A target bulk modulus among crystals of space group P4/mmm that contain nitrogen

Which of these 9 crystals of space group P4/mmm that contain nitrogen has a bulk modulus of 20 GPa, within 4 GPa? We find out by calculating one candidate after another with PBEsol in Quantum ESPRESSO 7.5.

Earlier calculations give the volume per atom for each candidate, as follows.

\begin{tabular}{lr}
\hline
candidate & volume per atom (Å³) \\
\hline
YAlN2 & 11.9 \\
Hf2CN & 11.8 \\
ScInN2 & 11.9 \\
GaAlN2 & 8.9 \\
ZrTiN2 & 10.7 \\
YInN2 & 13.5 \\
Zr2TiNbN4 & 10.9 \\
YGaN2 & 12.4 \\
RbN3 & 19.2 \\
\hline
\end{tabular}

In earlier results for crystals of space group P4/mmm that contain nitrogen, volume per atom and bulk modulus mostly move in opposite directions: a larger volume per atom, a lower bulk modulus. That tells us where to look.

1. We start with YAlN2, which gives 186 GPa.
2. Too high, so we go to a larger volume per atom: YInN2 (13.5 Å³), which gives 167 GPa.
3. Since that is too high, we pick a crystal with a larger volume per atom, namely RbN3 at 19.2 Å³. It gives 20 GPa.

So this is the crystal we were looking for.